I am looking for the biaxial strain in the (001) plane at which the volume per atom of RbYTeO (Pmm2) comes to 32.640 Å³ (within 0.020 Å³), using PET-OMat-S+D3(BJ) in UPET. I can only run calculations at the following settings: -2.25, -1.5, -0.75 and 0 %.

At 0 % I get 32.959 Å³. The value so far was too high. Since stretching a crystal usually gives it more volume, I moved to −0.75 %, on the side this points to, and obtained 32.795 Å³. Drawing a straight line through the last two results, I estimate the target at roughly −1.46 %. I ran the closest available setting, −1.5 %, and got 32.641 Å³. That is close enough to the target of 32.640 Å³, and the search ends here.